The share of As replaced by P at which AlInAs2 (P-4m2) attains a mean nearest-neighbour distance of 2.4487 Å, within 0.0010 Å, is sought through calculations with MACE-MPA-0 in MACE 0.3.16. The runs are restricted to 0, 25, 50, 75 and 100 %.

The search starts at 75 %, with 2.4513 Å.

To learn which way lowers the value, which is too high, a second run at 100 % follows, with 2.4447 Å.

Between the neighbouring settings 75 % and 100 %, the result passes 2.4487 Å, but neither setting comes within the tolerance. 75 % comes closest, with 2.4513 Å. A linear estimate puts the target at about 85 %.